Here we look for a crystal with a density of 4.604 g/cm³, within 0.070 g/cm³, among 10 crystals that contain phosphorus. One candidate at a time is calculated with PBEsol using VASP.

We already know the mean atomic mass of all candidates. It is listed below.

```
candidate          mean atomic mass (u)
Ga4SbAs2P (Cm)                     72.7
AlGa3P4 (P-4m2)                    45.0
K2Na2PCl (Pmn2_1)                  31.8
Ga4SbAs2P (P3m1)                   72.7
GaIn2P3 (P3m1)                     65.4
In7Sb4P3 (R3m)                     98.8
Al2Ga4P3N3 (Cm)                    39.0
AlGa2In3P6 (P3m1)                  58.1
GaIn3P4 (I-43m)                    67.3
BaCd2AsP (P4mm)                    93.6
```

For crystals that contain phosphorus, earlier results show a common pattern: when the mean atomic mass is higher, the density is mostly higher as well. Let's use that to pick candidates.

First on the list is GaIn3P4, which gives a density of 5.789 g/cm³. Because the result is too high, we choose AlGa3P4, whose mean atomic mass of 45.0 u is lower. Its result is 3.700 g/cm³. A straight line through the last two results puts the target at a mean atomic mass of about 54.7 u. Among the crystals left, AlGa2In3P6 comes nearest (58.1 u), and it gives 4.241 g/cm³. From the last two results, a linear estimate points to a mean atomic mass of roughly 66.9 u. We try GaIn2P3, whose mean atomic mass of 65.4 u is nearest, and obtain 4.599 g/cm³. That value is close enough to the target of 4.604 g/cm³, and this crystal is the one the search was after. It took four runs.